Finding the pressure that gives Fe2NiRu (P4/mmm) its target Fermi velocity

We want the pressure at which the Fermi velocity of Fe2NiRu (P4/mmm) comes to 2.274 ×10⁵ m/s, give or take 0.030 ×10⁵ m/s. Calculations with PBE in the unnamed plane-wave code should tell us. We can run the calculations at 0, 5, 10, 15 and 20 GPa and at no other settings.

At 0 GPa, the first result is 1.863 ×10⁵ m/s. Run one was already at the end of the range, and the value was too low. That leaves one direction to go, so the next run used 5 GPa. Result: 2.118 ×10⁵ m/s. A straight line through the last two runs reaches the target at about 8.1 GPa. The nearest available setting is 10 GPa, which gives 2.258 ×10⁵ m/s. Good enough: it is inside the tolerance band around 2.274 ×10⁵ m/s, so no further runs are needed.